**The share of Ge replaced by Si that gives Ge3SnO8 (C2/m) a chosen band gap**

At which share of Ge replaced by Si does the band gap of Ge3SnO8 (C2/m) reach 4.365 eV? A deviation of 0.100 eV is allowed. The runs use r2SCAN in GPAW. The settings at which a calculation may be performed are restricted to 0, 33.3, 66.7 and 100 %.

The search begins at 33.3 %. There the value is 2.614 eV. The result falls short of the target. A second run is needed to find the direction. At 66.7 % the value is 3.360 eV. The result came closer to the target. The next run moves further, to 100 %. It yields 4.348 eV. This result is within the tolerance. In total the search used three runs.